Out of 13 crystals of two elements, we want the one with a density of 4.327 g/cm³, within 0.200 g/cm³. Calculations use HSE06+D3 in VASP 6.6.1 and treat one candidate at a time.

As a guide we use the mean atomic mass, known for all candidates and listed below.

| candidate | mean atomic mass (u) |
|---|---|
| SiF4 (C2/c) | 21 |
| Sb2Se3 (P-3m1) | 96 |
| HgI (I4/mmm) | 164 |
| SiTe2 (Ibam) | 94 |
| HgCl2 (CdI2 type) | 90 |
| InSe (R3m) | 97 |
| InS (R-3m) | 73 |
| Bi2Te3 (R3m) | 160 |
| HgS (P3_221) | 116 |
| As2Se3 (Pnma) | 77 |
| CO2 (Pnma) | 15 |
| TiS2 (CdI2 type) | 37 |
| HC2 (P2_1/c) | 8 |

In earlier work on crystals of two elements, crystals with a higher mean atomic mass mostly had a higher density. We rely on this trend, within crystals of two elements, to pick the next candidate.

Starting with HC2, we find a density of 1.429 g/cm³. As the value falls short of the target, the next candidate is chosen with a higher mean atomic mass. This is As2Se3 (77 u), which yields 5.210 g/cm³. Fitting a straight line to the last two results points to a mean atomic mass of about 61 u. The nearest candidate left is InS with 73 u, and we find 4.507 g/cm³. This crystal matches the target of 4.327 g/cm³, and the search ends after three runs.